**Pressure as a control parameter for the Fermi velocity of Y (hcp)**

The question addressed here is the pressure needed for the Fermi velocity of Y (hcp) to reach 2.621 ×10⁵ m/s within 0.007 ×10⁵ m/s. It is answered by BLYP calculations run in VASP. The crystal structures used in these calculations had previously been relaxed with PBEsol. Calculations are available only at 0, 1.5, 3 and 4.5 GPa.

The initial run is made at 0 GPa and gives 2.585 ×10⁵ m/s. A value that is too low at the extreme setting of the range leaves only one direction open. The search continued with 1.5 GPa and obtained 2.619 ×10⁵ m/s. The value falls within the tolerance, which ends the search after two runs.